## Search for the strain along [111] under uniaxial stress at which C (diamond) reaches a target mean nearest-neighbour distance

For C (diamond), the strain along [111] under uniaxial stress is varied until the mean nearest-neighbour distance is 1.522 Å within 0.002 Å. All runs use r2SCAN+D4 in the unnamed plane-wave code. No settings other than -2.4, -1.2, 0, +1.2 and +2.4 % are available for runs.

First run at -2.4 %: 1.506 Å. The current value is too low. It is known that stretching a crystal usually moves its atoms apart. The next setting is therefore -1.2 %, giving 1.522 Å. The result is within the tolerance, and the search stops.